## Which pressure gives ScAg (CsCl type) the wanted phonon-limited resistivity at 300 K

I want to know at which pressure the phonon-limited resistivity at 300 K of ScAg (CsCl type) reaches 21.21 μΩ cm, within 0.07 μΩ cm. I answer this with PBEsol calculations in the unnamed plane-wave code. The available runs cover 0, 2.5, 5 and 7.5 GPa and nothing in between.

The run at 0 GPa comes out at 22.07 μΩ cm.

My first run used a setting at one end of the available range, and the value came out too high. That left only the settings on one side. I ran 2.5 GPa next, and it gave 21.24 μΩ cm.

That is close enough, so no further runs were needed.